Our question: among 8 single layers that contain bromine, which one has an ionisation energy of 7.039 eV, to within 0.050 eV? Each candidate is calculated separately with PBE in Quantum ESPRESSO. The structures used here were relaxed beforehand with PBEsol, another method. Earlier calculations give the band gap for every candidate, as shown in the following table.

| candidate | band gap (eV) |
|---|---|
| ZnHgBr4 | 2.00 |
| Mg2SnBr6 | 2.96 |
| GeBr2 | 2.31 |
| GeSnPBr | 0.84 |
| ZnCdBr4 | 3.46 |
| Ge2IBr3 | 2.08 |
| NiRuBr6 | 0.30 |
| CaZnBr4 | 3.46 |

For single layers that contain bromine, earlier results suggest that a larger band gap usually goes with a higher ionisation energy. This helps us decide which candidate to try.

1. We start with ZnHgBr4. The calculation gives 6.712 eV.
2. Since the value falls short, we look for a larger band gap. GeBr2 has 2.31 eV, and its result is 6.350 eV.
3. The rule of thumb did not hold for GeBr2, whose result moved away from the target. Other things besides the band gap play a role, so the search goes on. Since the value falls short, we look for a larger band gap. ZnCdBr4 has 3.46 eV, and its result is 7.009 eV.

We are now close enough to the target of 7.039 eV, and this crystal is the one we wanted.